**Elastic constant C33 among crystals that contain sulfur**

The task is to find a crystal with an elastic constant C33 of 193.9 GPa, within 5.0 GPa, among 12 crystals that contain sulfur. The elastic constant C33 of each candidate is computed separately with r2SCAN in the unnamed code. From earlier calculations, the candidates have the following volume per atom:

| candidate | volume per atom (Å³) |
|---|---|
| Zn5CdS3O3 (P3m1) | 16.3 |
| TiZnCu2S4 (I-42m) | 18.8 |
| Ga2S3 (R-3c) | 18.2 |
| LiCuS (P4_2/mmc) | 14.3 |
| Zn2CdS3 (P6_3mc) | 21.4 |
| MgHg4S5 (I-4m2) | 25.3 |
| ScS (NiAs type) | 18.0 |
| Hg4SeS3 (P3m1) | 26.9 |
| ZnBe3Te2S2 (R3m) | 19.8 |
| Cd3TeSeS (P3m1) | 29.6 |
| CdHgS2 (P-4m2) | 25.7 |
| GaInS3 (R32) | 20.2 |

The choice is guided by a trend seen in earlier results for crystals that contain sulfur: a larger volume per atom mostly comes with a lower elastic constant C33. A first calculation, for Hg4SeS3, yields an elastic constant C33 of 87.8 GPa. The result falls short of the target. We therefore choose ScS, whose volume per atom is smaller (18.0 Å³), and obtain 201.7 GPa. Linear estimate from the last two points: a volume per atom of about 18.6 Å³. The closest remaining candidate is TiZnCu2S4, at 18.8 Å³, which gives 102.6 GPa. The result is below target, so a smaller volume per atom is called for. Ga2S3 has 18.2 Å³ and comes out at 169.8 GPa. The search for a crystal with 193.9 GPa ends without a match. The rule and the results so far place the required volume per atom between 18.0 Å³ and 18.2 Å³. No untried candidate has volume per atom in this range. The closest of the computed values was that of ScS, namely 201.7 GPa.